Among 16 crystals of two elements, one with a Debye temperature of 572.0 K (tolerance 20.0 K) is sought. Each candidate is calculated in turn at the r2SCAN level in the unnamed plane-wave code. Values of mean nearest-neighbour distance for each candidate, from earlier calculations, are listed below.

```json
[
  {"candidate": "Gd2C", "structure": "R-3m", "mean nearest-neighbour distance (Å)": 2.497},
  {"candidate": "Si5Ge", "structure": "P3m1", "mean nearest-neighbour distance (Å)": 2.362},
  {"candidate": "Si7C", "structure": "Pm", "mean nearest-neighbour distance (Å)": 2.137},
  {"candidate": "ZnTe", "structure": "zinc blende", "mean nearest-neighbour distance (Å)": 2.647},
  {"candidate": "Cd3Pd", "structure": "Cu3Au type", "mean nearest-neighbour distance (Å)": 2.971},
  {"candidate": "Ni7Pd", "structure": "Fm-3m", "mean nearest-neighbour distance (Å)": 2.510},
  {"candidate": "LiAl", "structure": "Fd-3m", "mean nearest-neighbour distance (Å)": 2.746},
  {"candidate": "OsO3", "structure": "ReO3 type", "mean nearest-neighbour distance (Å)": 1.865},
  {"candidate": "Lu5Sn3", "structure": "P6_3/mcm", "mean nearest-neighbour distance (Å)": 3.027},
  {"candidate": "HgS", "structure": "zinc blende", "mean nearest-neighbour distance (Å)": 2.567},
  {"candidate": "CaLi", "structure": "CsCl type", "mean nearest-neighbour distance (Å)": 3.468},
  {"candidate": "Ge3C", "structure": "P-4m2", "mean nearest-neighbour distance (Å)": 2.167},
  {"candidate": "Mg2C", "structure": "antifluorite", "mean nearest-neighbour distance (Å)": 2.348},
  {"candidate": "SiO2", "structure": "rutile", "mean nearest-neighbour distance (Å)": 1.760},
  {"candidate": "ThSc", "structure": "P4/mmm", "mean nearest-neighbour distance (Å)": 3.399},
  {"candidate": "NaPt2", "structure": "cubic Laves", "mean nearest-neighbour distance (Å)": 2.807}
]
```

Earlier results show that Debye temperatures of crystals of two elements mostly fall as their mean nearest-neighbour distances rise. The choice of candidates follows this.

NaPt2 is calculated first and gives 307.9 K. Too low. Moving to a smaller mean nearest-neighbour distance, the next run is Si5Ge (mean nearest-neighbour distance 2.362 Å), with a result of 580.7 K. This is the required crystal. The search is complete after two runs.